Target: a shear modulus of 23.99 GPa for YS (rock salt), within 0.80 GPa. Variable: share of S replaced by Se. Method: PET-OMAD-S in UPET. Runs are available only at 0, 25, 50, 75 and 100 %.

First run, at 0 %: 40.73 GPa. Run one sat at the edge of the available settings and came out too high. With one side left to search, 50 % is next. Result: 33.68 GPa.

Not far enough yet. Continuing in the same direction to 75 %: 30.17 GPa. Right direction, too short a step. The next run, at 100 %, gives 24.12 GPa. The target is 23.99 GPa, and this result is within tolerance. The search ends after four runs.

The following table lists each of the runs above in the order in which they were carried out.

```
share replaced (%)  shear modulus (GPa)
0                                 40.73
50                                33.68
75                                30.17
100                               24.12
```